## Adjusting the pressure to reach a set change in volume per atom in ZrHf2SiO8 (Cm)

The aim was to find the pressure for which ZrHf2SiO8 (Cm) has a change in volume per atom of -11.61 %, to a tolerance of 0.30 %. Calculations were carried out with PBE in VASP. Runs are available at 2.5, 5, 7.5 and 10 GPa and at no other settings.

At 5 GPa, the initial run gave a value of -7.13 %. The result lies above the target. To establish the trend, a second point was calculated at 10 GPa, giving -11.40 %. With this value inside the tolerance, the search was concluded.